Which of the 13 crystals of space group I-4m2 has a minimum optical phonon frequency of 116 cm⁻¹, within 6 cm⁻¹? To answer this, candidates were calculated one after another with PET-OMat-S in UPET 0.3.1. The bulk modulus of each candidate, as obtained in earlier calculations, appears in the table below.

```
candidate   bulk modulus (GPa)
Si5Ge                       83
Ga2InSbAs2                  49
Al2InAs2P                   64
CdCu2O3                    102
Si7Ge3                      77
CaCoNiGe2                   86
Li2FeCuO4                  131
CoNiCu2                    172
In3SbP2                     48
ScAl2N3                    168
NbAl2Ru                    174
CoPtB2                     280
TiGa2Ag                     92
```

Earlier data for crystals of space group I-4m2 suggest that the bulk modulus and the minimum optical phonon frequency vary together: where the bulk modulus is higher, the minimum optical phonon frequency is mostly higher as well. The choice of candidates followed this pattern. We began with CoNiCu2, for which the minimum optical phonon frequency was calculated to be 187 cm⁻¹. With the result above the target, the search moved to CaCoNiGe2, whose bulk modulus is lower at 86 GPa, and obtained 115 cm⁻¹. As the value lies within the tolerance, this is the crystal sought, found after two runs.